Using PET-OMAD-S in UPET, we search 11 crystals that contain indium for one with a formation energy of -0.33 eV/atom, allowing a deviation of 0.05 eV/atom. Candidates are calculated one at a time. The mean nearest-neighbour distance of each candidate is known from earlier calculations and is listed below.

<table>
<tr><th>candidate</th><th>mean nearest-neighbour distance (Å)</th></tr>
<tr><td>Al5InSb5As (Cm)</td><td>2.61</td></tr>
<tr><td>YScInN3 (Cmmm)</td><td>2.25</td></tr>
<tr><td>YGaIn2N4 (I4/mmm)</td><td>2.16</td></tr>
<tr><td>In4Sb3P (Cm)</td><td>2.69</td></tr>
<tr><td>YSc3In3N7 (R3m)</td><td>2.29</td></tr>
<tr><td>Al2GaIn3N6 (P3m1)</td><td>2.00</td></tr>
<tr><td>InAu (NiAs type)</td><td>2.79</td></tr>
<tr><td>AlGa5In2P8 (P3m1)</td><td>2.39</td></tr>
<tr><td>In2CuAu3SnBi2 (P3m1)</td><td>2.75</td></tr>
<tr><td>Sc3AlInN5 (I4mm)</td><td>2.13</td></tr>
<tr><td>ScInN2 (I4_1/amd)</td><td>2.23</td></tr>
</table>

For crystals that contain indium, a larger mean nearest-neighbour distance has mostly gone together with a higher formation energy in earlier results, and this helps us decide which candidate to try.

We begin with In4Sb3P. Its formation energy comes out as -0.07 eV/atom.

The value lies above the target. We therefore choose a crystal with a smaller mean nearest-neighbour distance, namely Al5InSb5As (2.61 Å), which gives -0.14 eV/atom.

From a linear estimate, a mean nearest-neighbour distance of about 2.39 Å should hit the target. Of the remaining crystals, AlGa5In2P8 is closest at 2.39 Å, and its result is -0.34 eV/atom.

Since this is close enough to -0.33 eV/atom, we have found the crystal and stop here after three runs.